### Which share of N replaced by P brings the maximum zone-centre vibration frequency of NaNO2 (Imm2) to a set value

The question is which share of N replaced by P gives NaNO2 (Imm2) a maximum zone-centre vibration frequency of 1318.4 cm⁻¹, to within 2.0 cm⁻¹, and it is answered by PBEsol calculations in VASP 6.6.1. Here the available settings are 0, 33.3, 66.7 and 100 %, and results exist for no others.

Starting at 100 %, the result is 1091.2 cm⁻¹.

We started at one end of the available settings, and the value there is too low. Only the settings on the opposite side can help, so the next run uses 66.7 % and yields 1313.4 cm⁻¹.

The direction was right, but the step was too small. Going on to 33.3 % yields 1321.3 cm⁻¹.

Although 1318.4 cm⁻¹ falls between the results for the neighbouring settings 33.3 % and 66.7 %, neither of them comes within the tolerance, so the search ends without a match. Of the two, 33.3 % comes closest with 1321.3 cm⁻¹, and interpolating linearly between them puts the target near 46 %.